Tuning TaVO4 (Cmmm) to a set lattice parameter a through the pressure

Target: a lattice parameter a of 6.5390 Å for TaVO4 (Cmmm), within 0.0080 Å. The pressure is varied. Runs use PBEsol in VASP. Runs are available only at 0, 5, 10, 15 and 20 GPa.

Starting at 0 GPa gives 6.5561 Å.

The value so far is too high. Since pressure usually shortens the lattice parameters, the next setting is 10 GPa. It gives 6.4749 Å.

The target lies between the results at 0 GPa and 10 GPa. So the next run is at 5 GPa, between them. It gives 6.5137 Å.

Settings 0 GPa and 5 GPa bracket the target of 6.5390 Å. Both miss the tolerance. 0 GPa comes closest, with 6.5561 Å. The target would be reached at about 2.0 GPa on a straight line between them.